**Finding the strain along [0001] under uniaxial stress that gives MgZnO2 (P3m1) a chosen transverse strain**

For MgZnO2 (P3m1), the question is at which strain along [0001] under uniaxial stress the transverse strain reaches -0.3 %, within 0.1 %. Calculations with PBEsol in VASP answer it one run at a time. Only the following settings can be computed: -2, -1, +1 and +2 %.

Starting at -2 %, the calculation returns 0.7 %.

It is known that a crystal that is stretched in one direction usually shrinks across it. Because the result obtained so far is too high, the next run uses +1 %, and it yields -0.3 %.

This is close enough to the target of -0.3 %, so the search stops after two runs.